### Finding the share of Ti replaced by Al that gives TiB2 (P6/mmm) the right heat capacity at 300 K

At what share of Ti replaced by Al does TiB2 (P6/mmm) arrive at a heat capacity at 300 K of 16.3 J/(K·mol of atoms), give or take 0.1 J/(K·mol of atoms)? The search below answers this with PET-OMAD-S calculations in UPET. Runs are available at 0, 33.3, 66.7 and 100 % and at no other settings.

Starting at 0 %, the calculation returns 14.8 J/(K·mol of atoms). The search began at the edge of the range, where the result turned out too low. That narrowed the options to settings on one side only, and the following run, with 66.7 %, gives 15.5 J/(K·mol of atoms).

Since the last step was on course but too small, the next run is placed further along, at 100 %, and yields 16.3 J/(K·mol of atoms). The result sits close enough to the target to count as a hit, and the search finishes after three runs.